We look for a crystal with a minimum direct gap of 2.2 eV, within 0.1 eV. There are 8 crystals of three elements to choose from. Each candidate is calculated on its own, with PBE in CP2K. The crystal structures were relaxed beforehand with another method, PBEsol. For every candidate, the mean atomic mass is known in advance. Here it is.

\begin{tabular}{lrr}
\hline
candidate & structure & mean atomic mass (u) \\
\hline
ZnSnSe2 & P3m1 & 85.51 \\
SiGeO4 & F-43m & 27.45 \\
YAlN2 & Pm & 35.98 \\
SnPbO3 & P4mm & 74.78 \\
HfSi3O8 & P3m1 & 32.56 \\
InAgCl2 & R-3m & 73.40 \\
MgHg2Te3 & I-4m2 & 134.71 \\
Ga2InN3 & P3m1 & 49.38 \\
\hline
\end{tabular}

Among crystals of three elements, the minimum direct gap is mostly smaller where the mean atomic mass is higher. This is known from earlier results. We choose candidates with it in mind.

First we calculate MgHg2Te3. Its minimum direct gap is 0.2 eV. The value is below the target. So the next crystal should have a lower mean atomic mass. ZnSnSe2 has 85.51 u, and it gives 1.0 eV. The result is too low, so we go to a lower mean atomic mass. The next candidate is InAgCl2 (mean atomic mass 73.40 u). We get 2.2 eV. This is the crystal we were looking for.